Screening crystals of two elements by transverse speed of sound

Using LDA in VASP, we calculate the transverse speed of sound of 13 crystals of two elements one at a time until one lies within 0.2 km/s of 2.6 km/s.

The following table gives the mean nearest-neighbour distance of the candidates, taken from earlier calculations.

| candidate | structure | mean nearest-neighbour distance (Å) |
|---|---|---|
| Al2Co | Cmmm | 2.4504 |
| Zn2Si | antifluorite | 2.4951 |
| AlN | rock salt | 2.0091 |
| VC | rock salt | 2.0465 |
| MnFe | P4/mmm | 2.4023 |
| RuAs2 | Pnnm | 2.4233 |
| NaF | rock salt | 2.2522 |
| CaPd | CsCl type | 2.9608 |
| SnSe | rock salt | 2.9518 |
| ZnTe | wurtzite | 2.6001 |
| LiZn | Fd-3m | 2.5759 |
| Li2Y | cubic Laves | 3.0112 |
| YPt2 | cubic Laves | 2.8232 |

Among crystals of two elements, a larger mean nearest-neighbour distance has mostly gone with a lower transverse speed of sound in earlier results. The search uses this to choose candidates. The search begins with Li2Y, which gives 1.9 km/s. The result falls short of the target. We pick a crystal with a smaller mean nearest-neighbour distance, YPt2 at 2.8232 Å, and obtain 2.5 km/s. The result matches the target of 2.6 km/s, so this is the crystal sought. The search ends after two runs.